### Crystals of space group Cm that contain arsenic: locating a crystal with a prescribed minimum direct gap

We searched 17 crystals of space group Cm that contain arsenic for a crystal whose minimum direct gap equals 1.01 eV to within 0.06 eV, calculating one candidate at a time with HSE06@PBE in GPAW. Before the properties were calculated, each structure had been relaxed at the PBE level.

The search was guided by the known mean atomic mass of each candidate, given in the table below.

```
candidate    mean atomic mass (u)
Ga7InAs3P5                   61.4
Al2Ga4As3P3                  54.2
Al6As5P                      47.3
Ga6AsP5                      54.0
Al6AsP5                      32.6
Al2Ga2InAs5                  68.3
Tl6SbAsO6                   108.5
Al7InAs3P5                   42.7
Al4In3As2P5                  54.1
Al2Ga2Sb3As                  79.2
Ga3As2P                      65.0
Al6SbAs4P                    51.2
Ga4As3P                      66.8
Al3GaIn2As6                  69.2
AlGa7As8                     69.7
Al6Sb2As3P                   55.1
In6AsP5                      76.6
```

Earlier results for crystals of space group Cm that contain arsenic showed that those with a higher mean atomic mass mostly had a smaller minimum direct gap. This guided the choice of candidates. The first candidate was Ga4As3P, for which the minimum direct gap came out as 1.20 eV. The value was above the target. A crystal with a higher mean atomic mass, In6AsP5 at 76.6 u, was calculated next and yielded 0.89 eV. According to a linear estimate, the target corresponded to a mean atomic mass of about 72.8 u. The next candidate was AlGa7As8 (69.7 u), which gave 0.97 eV. This value agreed with the target of 1.01 eV within the tolerance, and the crystal was taken as the one sought.